We sought the pressure at which La2ScInO6 (P2_1/c) had a band gap of 5.739 eV, within 0.040 eV, and answered the question with evGW0@r2SCAN in VASP. Before these calculations, the structures had been relaxed with a different method, HSE06. Only the settings 0, 3, 6 and 9 GPa were open to calculation.

At 6 GPa, the first calculation yielded 6.251 eV.

As the result lay above the target and the direction was not yet known, a second run was made at 9 GPa. This gave 6.604 eV.

The last two runs, joined by a straight line, pointed to about 1.6 GPa. The next run was therefore made at 3 GPa, the nearest setting available, and gave 5.935 eV.

A straight line through the last two runs reached the target at about 1.2 GPa. The nearest available setting was 0 GPa, which gave 5.732 eV.

It fell within the tolerance, so the search stopped at this point.